The aim is to identify, among 8 point defects in crystals that contain cadmium, one with a change in volume per atom of −2.92 % within 0.20 %. The candidates are calculated one after the other with r2SCAN in the unnamed code.

From earlier calculations, the distance to the site's neighbours is known for each of the candidates. The table below gives these values.

```
candidate      crystal structure                      defect  mean distance to neighbours (Å)
CdO                     P4_2/mnm  Al-doped, cell of 32 atoms                             1.80
CdHgTeS                      R3m  Al-doped, cell of 28 atoms                             2.53
CdSnO3                       R32  Nb-doped, cell of 40 atoms                             2.02
CdCN2                       R-3m                    12.5% Ga                             2.15
Cd3SeS2                    I-4m2   P-doped, cell of 30 atoms                             2.52
InCdAgSe3                     Cm  Na-doped, cell of 36 atoms                             2.77
Mg2ZnCd2HgTe6                 C2                      25% In                             2.94
BeCdGe2P4                    I-4  Pb-doped, cell of 40 atoms                             2.60
```

For point defects in crystals that contain cadmium, a larger distance to the site's neighbours has mostly been found to go with a larger change in volume per atom in earlier results, and the choice of the next candidate is guided accordingly.

1. The search begins with Mg2ZnCd2HgTe6 with 25% In, and its change in volume per atom is found to be 1.49 %.
2. Since the value exceeds the target, a candidate with a smaller distance to the site's neighbours is chosen, namely Nb-doped CdSnO3 (2.02 Å). The calculation yields 0.93 %.
3. A crystal with a smaller distance to the site's neighbours is needed because the last value is too high. The choice falls on Al-doped CdO (distance to the site's neighbours 1.80 Å), which gives −2.80 %.

This crystal is therefore the one that was sought, and the search ends.